### Finding the pressure at which Nb4P3C (Pmmm) reaches a given volume per atom

Consider Nb4P3C (Pmmm). Calculations with PET-MAD-S 1.6 in UPET 0.3.1 are used to find the pressure at which its volume per atom equals 14.3 Å³, to within 0.1 Å³. The setting cannot be varied freely here, because results can be obtained at 0, 5, 10, 15 and 20 GPa and at no other values.

The first run, at 5 GPa, gives 14.7 Å³.
At this stage the value is too high. It is known that pressure lowers the volume per atom, and so the setting 10 GPa should bring the value closer to the target. The run gives 14.4 Å³.
The result is within the tolerance of the target, so we stop here, having made two runs.